## Finding the thickness of a film with (110) faces at which LiF (rock salt) reaches a target ionisation energy

Using HSE06@PBE in GPAW, we search for the thickness of a film with (110) faces at which the ionisation energy of LiF (rock salt) equals 8.951 eV to within 0.002 eV. Before these calculations were made, the crystal structures had been relaxed with a different method, r2SCAN. Here the choice is limited: a run can be performed at 4.3, 7.2, 10.1 and 12.9 Å, and at no other setting.

The first run, at 7.2 Å, gives 8.909 eV. That lies below the target. With only one run we do not yet know which way to move, so we add a run at 10.1 Å, which yields 8.951 eV. The result therefore lies close enough to the target of 8.951 eV, and we stop after two runs.